Target lattice parameter b for B2PN (Pmm2): search over pressure

Task: find the pressure at which the lattice parameter b of B2PN (Pmm2) reaches 6.82 Å, within 0.02 Å. Each run calculates the lattice parameter b with rev-vdW-DF2 in VASP 6.6.1. Calculations can be run at 0, 0.5, 1 and 1.5 GPa and at no other settings.

The first run, at 1.5 GPa, gives 6.69 Å. With the value too low, the search moves toward 0.5 GPa because pressure usually shortens the lattice parameters. That run gives 6.86 Å. The target lies between the results at 0.5 GPa and 1.5 GPa, so the next run is at 1 GPa, between them. It gives 6.77 Å. The search ends without a match: the results for 0.5 GPa and 1 GPa, adjacent settings, lie on either side of 6.82 Å, yet both miss the tolerance. 0.5 GPa comes closest, giving 6.86 Å. Interpolating linearly between them gives about 0.72 GPa.